The aim is to find the pressure that brings the melting point of CoB (Pnma) to 1924.6 K within 7.0 K. We calculate this with r2SCAN in VASP. A machine-learned potential gave a first melting point, which was then corrected to r2SCAN. We compute this quantity only at 0, 2.5, 5 and 10 GPa.

The search begins at 0 GPa, which yields 1876.3 K.

The search starts at one end of the range, where the value turns out too low. The remaining settings all lie on one side, and the run with 5 GPa returns 1924.0 K.

This result lies within the tolerance, and the search ends.